Calculations with r2SCAN in VASP show at which pressure the density of AlIr (CsCl type) comes to 14.166 g/cm³, within 0.040 g/cm³. The calculations can be done at 0, 4, 8, 12 and 16 GPa only.

The search begins at 0 GPa, with a result of 13.563 g/cm³.

The current result is too low. Because pressure raises the density, the search turned to 8 GPa, which gave 13.970 g/cm³.

A straight line through the last two runs reaches the target at about 11.9 GPa. The nearest available setting is 12 GPa. It gives 14.159 g/cm³.

This is close enough to the target of 14.166 g/cm³. The search stops here.